**A target minimum direct gap among crystals that contain nitrogen**

Which of 10 crystals that contain nitrogen has a minimum direct gap of 1.537 eV, within 0.100 eV? Calculations with PBEsol in VASP, one candidate at a time, can find out.

Each candidate's mean nearest-neighbour distance has been calculated before, and the values are listed below.

```
candidate	mean nearest-neighbour distance (Å)
Y3ScAl2N6 (Pmmm)	2.274
Zr3N4 (Fd-3m)	2.124
Al4Ga3InN8 (Cm)	1.915
B3AsN2 (I-4m2)	1.699
Li2TiN2 (P-3m1)	1.984
Ca2TaGaN4 (P4mm)	2.024
Al3Ga3InN7 (Cm)	1.921
YSc2AlN4 (Pmmm)	2.173
ZnCN2 (R-3m)	1.466
GaB2N3 (Imm2)	1.621
```

Among crystals that contain nitrogen, a larger mean nearest-neighbour distance has mostly gone together with a smaller minimum direct gap in earlier results, and that pattern guides the search. First up is Al4Ga3InN8, with a result of 2.060 eV. Since the value is above the target, Ca2TaGaN4 follows, its mean nearest-neighbour distance of 2.024 Å being larger. It returns 1.201 eV. A linear estimate aims at a mean nearest-neighbour distance of about 1.981 Å, and Li2TiN2, at 1.984 Å, is the nearest candidate remaining. It gives 1.494 eV. This is the crystal the search was looking for, found after three runs.